## Finding the pressure that gives Al2Ru (I4/mmm) the wanted lattice parameter c

The question was at which pressure the lattice parameter c of Al2Ru (I4/mmm) reached 8.37 Å, within 0.01 Å. I answered it with calculations using MACE-MPA-0 in MACE. The calculations could only be run at 0, 4, 8 and 12 GPa.

My first run was at 8 GPa. It gave 8.26 Å. Since pressure usually shortens the lattice parameters and the current value was too low, the next run went to 0 GPa. That run gave 8.37 Å. That was within the tolerance of the target, so the search stopped there.